This experiment searches 10 crystals that contain gallium for a formation energy of -0.5964 eV/atom, with a tolerance of 0.1000 eV/atom. The formation energy of each candidate is obtained separately with MACE-MPA-0+D3(BJ) in MACE 0.3.16. For each candidate the mean atomic mass is known in advance. The table gives these values.

```
candidate           structure  mean atomic mass (u)
Sc4GaN5                  R-3m                 31.96
Al4GaN5                  Imm2                 24.77
LuAlGa2O6                  Cm                 43.74
ZnGa2S4                   R3m                 47.58
LaGaO3       cubic perovskite                 51.33
AlGaInAs3                P3m1                 72.72
GaIn7Te4Se4                Pm                106.23
AlGaSe3                Pmn2_1                 66.72
Ga4As3P                  Pmm2                 66.83
Al2GaBSb4                  Pm                 77.69
```

Earlier work on crystals that contain gallium shows that a higher mean atomic mass is mostly found together with a higher formation energy, and this is used to direct the search.

Candidate 1: LaGaO3. Result: -2.8946 eV/atom. The result falls short of the target. The next candidate therefore has a higher mean atomic mass: GaIn7Te4Se4 (106.23 u), which gives -0.3751 eV/atom. This is too high, so a crystal with a lower mean atomic mass is taken next: Al2GaBSb4, with 77.69 u. It gives 0.1084 eV/atom. Against the rule of thumb, Al2GaBSb4 lies further from the target than before. The mean atomic mass evidently does not decide the matter alone, and the search goes on. Since the value lies above the target, Ga4As3P is chosen for its lower mean atomic mass of 66.83 u. Its result is -0.3427 eV/atom. A straight line through the last two results puts the target at a mean atomic mass of about 60.72 u. Of the remaining candidates, AlGaSe3 (66.72 u) comes nearest, and it gives -0.5847 eV/atom. This crystal is therefore the one sought, and no further candidates are examined.